# Search among crystals of space group P6_3mc for a target transverse speed of sound

A transverse speed of sound of 3.81 km/s, within 0.09 km/s, is looked for among 12 crystals of space group P6_3mc. Candidates are calculated singly with MACE-MPA-0 in MACE. Values of volume per atom, known for each candidate from previous calculations, are summarised in the following table.

```
candidate   volume per atom (Å³)
Ti2Cr2AlN3                 10.42
AlInCO                     13.03
CaIn2SbP                   29.19
Li6MgO4                     9.39
TaCrAlC                    12.97
TiAlWC                     13.37
La7Co3                     27.83
TiMoSiC                    12.77
LiZnGe                     16.72
HfSiC2                     13.46
SrCaMg4                    29.85
MgZn2O3                    12.33
```

The candidates were chosen with the help of a trend seen in earlier results for crystals of space group P6_3mc: where the volume per atom is larger, the transverse speed of sound is mostly lower. The search is started with TaCrAlC. Its transverse speed of sound is found to be 3.66 km/s. The value lies below the target, and a candidate with a smaller volume per atom is taken: MgZn2O3 (12.33 Å³), which gives 3.05 km/s. For MgZn2O3, the value moved away from the target, contrary to the rule of thumb. The volume per atom is therefore not the only factor, and the search goes on. Since the value is too low, a smaller volume per atom is looked for. Li6MgO4 (9.39 Å³) is chosen and gives 3.84 km/s. The search is complete at this point. The crystal sought is this one, found after three runs.